**Which of the crystals of space group Fm-3m that contain chlorine has the wanted band gap**

The question is which of the 12 crystals of space group Fm-3m that contain chlorine reaches a band gap of 3.67 eV within 0.10 eV. Each candidate gets its own calculation with PBEsol in Quantum ESPRESSO.

Earlier calculations provide the volume per atom of every candidate. The table shows them.

| candidate | volume per atom (Å³) |
|---|---|
| Cs2ZrCl6 | 30.78 |
| K2CuSbCl6 | 26.01 |
| Na6MnCl8 | 23.11 |
| K2AgSbCl6 | 28.77 |
| K3BiCl6 | 34.88 |
| Cs2NaSbCl6 | 30.76 |
| Rb2WCl6 | 26.45 |
| Cs2SeCl6 | 29.90 |
| RbK2ScCl6 | 32.82 |
| Ba2NaClO6 | 12.92 |
| Rb2ScTlCl6 | 32.21 |
| Cs2NaInCl6 | 28.90 |

The candidates are crystals of space group Fm-3m that contain chlorine. In earlier results for such crystals, a larger volume per atom mostly went with a larger band gap. This rule guides the search.

First comes Rb2WCl6, with a band gap of 0.00 eV. The result is below the target, so a crystal with a larger volume per atom comes next. This is K3BiCl6, with 34.88 Å³. Its result is 3.94 eV. The linear estimate from the last two results is a volume per atom of about 34.30 Å³. Among the remaining candidates, RbK2ScCl6 is nearest, with 32.82 Å³. The result is 4.13 eV. Against the rule of thumb, RbK2ScCl6 moved the result further from the target. The volume per atom alone does not settle it. The search continues. Because the result was too high, the search turned to a smaller volume per atom. Cs2ZrCl6, with a volume per atom of 30.78 Å³, gave 3.63 eV. This crystal matches the target. The search ends after four runs.